This search runs through 12 crystals of space group P4/mmm that contain fluorine, one calculation at a time, until one has a density of 4.0 g/cm³, within 0.2 g/cm³. All calculations use PBE in VASP.

We already know the mean atomic mass of all candidates. The table lists it.

| candidate | mean atomic mass (u) |
|---|---|
| LiSnF4 | 33.61 |
| EuSiF | 66.35 |
| BaAgF3 | 60.44 |
| Hf2SiOF2 | 73.18 |
| Zn2PbF | 89.24 |
| Na2BrF | 36.22 |
| TiCl2F | 34.44 |
| MoF | 57.47 |
| LaScF2 | 55.47 |
| La3Si2F | 81.98 |
| Si3F | 25.81 |
| Sm3F2 | 97.82 |

Among crystals of space group P4/mmm that contain fluorine, a higher mean atomic mass has mostly gone together with a higher density in earlier results, and the search makes use of this. The calculation for LiSnF4, the first candidate, gives 2.7 g/cm³. The last result lies below the target, which calls for a higher mean atomic mass. The candidate LaScF2, at 55.47 u, yields 2.9 g/cm³. To bring the value up toward the target, we take EuSiF, with a higher mean atomic mass of 66.35 u. Its result is 4.1 g/cm³. The value now falls within the accepted range around the target, so this is the crystal the search was after.